At what share of Ge replaced by Si would the volume per atom of ZnGeN2 (P2_1/c) reach 11.24 Å³, within 0.05 Å³? Calculations with PET-MAD-S 1.6 in UPET were used to find out. Only a fixed set of settings was available for the simulations: 0, 25, 50, 75 and 100 %.

Starting at 0 %, the calculation returned 11.95 Å³.

The first run had used the setting at one end of the range, and its value came out too high. That left only settings on one side, so the next run used 25 %, which gave 11.65 Å³.

Drawing a straight line through the two latest results suggested about 59 %. The nearest setting, 50 %, gave 11.36 Å³.

Since the last step had not gone far enough, a run at 75 % followed. It gave 11.09 Å³.

Although 11.24 Å³ fell between the values for 50 % and 75 %, neither was within the tolerance, and no setting lay between them. 50 % was the closer, giving 11.36 Å³. A straight-line estimate between the pair placed the target at about 61 %.